**Tuning the volume per atom of Si5GeN8 (Pm) by biaxial strain in the (010) plane**

To establish the biaxial strain in the (010) plane at which the volume per atom of Si5GeN8 (Pm) equaled 10.951 Å³ to within 0.040 Å³, a series of PET-MAD-S 1.6 calculations was run in UPET. Only the settings -1.5, 0, +1.5 and +3 % were available for the calculations.

The first run, at 0 %, gave 10.693 Å³.

The result was too low, so the next setting was taken on the side indicated by the relation that stretching a crystal usually gives it more volume. +3 % was then calculated, giving 11.224 Å³.

A linear estimate based on the last two runs gave about +1.5 %, and the next calculation was made at the nearest setting, +1.5 %. It gave 10.953 Å³.

The result was accordingly accepted as matching the target of 10.951 Å³, and the search was stopped.